### Finding the biaxial strain in its plane that gives ZnBi2Te4 (single layer) the wanted mean nearest-neighbour distance

For ZnBi2Te4 (single layer), we search for the biaxial strain in its plane that gives a mean nearest-neighbour distance of 3.047 Å, within 0.002 Å. Each run uses revPBE in GPAW. The workflow accepts only 0, +1.2, +2.4 and +3.6 % as settings, so the answer has to come from this list.

We start at 0 % and get 3.019 Å. With the value too low, we turn to +1.2 %, because stretching a crystal usually moves its atoms apart. This run gives 3.033 Å. A straight line through the last two points meets the target at roughly +2.4 %. At +2.4 %, the nearest setting, we get 3.046 Å. The result falls within the tolerance, and we stop after three runs.